# Locating a prescribed minimum direct gap among crystals of three elements

Which of 13 crystals of three elements has a minimum direct gap of 1.677 eV, to within 0.200 eV? To answer this, candidates are calculated one after another with G0W0@PBE, using ABINIT. The structures used here were relaxed beforehand with PBEsol. The search can draw on the mean atomic mass, which is known for each candidate and listed below.

\begin{tabular}{lr}
\hline
candidate & mean atomic mass (u) \\
\hline
NaLi2P (Heusler) & 16.96 \\
MgCd2S3 (P3m1) & 57.55 \\
Al2BN3 (P3m1) & 17.80 \\
MgAl2C2 (P-3m1) & 20.46 \\
LaYS3 (P3m1) & 64.80 \\
Zn2TeSe (P3m1) & 84.33 \\
Mg3Te2Se (P3m1) & 67.85 \\
Al3AsP2 (P3m1) & 36.30 \\
BaZrO3 (cubic perovskite) & 55.31 \\
Li3BrO (Pm-3m) & 23.34 \\
ScAlN2 (P4/mmm) & 24.99 \\
CsCuO (Cmcm) & 70.82 \\
PbBrF (P4/nmm) & 102.03 \\
\hline
\end{tabular}

Among crystals of three elements, earlier results indicate that a higher mean atomic mass mostly goes with a smaller minimum direct gap. The selection of candidates is guided accordingly.

The first candidate is Mg3Te2Se, whose minimum direct gap comes out as 3.088 eV. The result lies above the target. Accordingly, Zn2TeSe was selected, whose mean atomic mass of 84.33 u is higher. Its calculation yielded 1.194 eV. Joining the last two results by a straight line gives a mean atomic mass of about 80.13 u for the target. Among those left, CsCuO (70.82 u) is nearest, and its result was 1.558 eV. This crystal is therefore the one sought, and the search is concluded after three runs.